### Al2AsP (P-4m2): mean nearest-neighbour distance controlled by strain along [110] under uniaxial stress

We look for the strain along [110] under uniaxial stress that brings the mean nearest-neighbour distance of Al2AsP (P-4m2) to 2.4317 Å, within 0.0006 Å, using PBE calculations in GPAW 26.7.0. The accessible settings are limited to -1, 0, +1 and +2 %.

At 0 % the first run gives 2.4270 Å. So far the value is too low, and stretching a crystal usually moves its atoms apart. Hence the next run uses +2 %. Result: 2.4332 Å.

With the target between the results at 0 % and +2 %, the next setting is +1 %, giving 2.4300 Å. No setting meets the target. +1 % and +2 % are neighbours whose results bracket 2.4317 Å, but neither lies within the tolerance. The closer is +2 %, with 2.4332 Å. A straight line between the two reaches 2.4317 Å at about +1.5 %.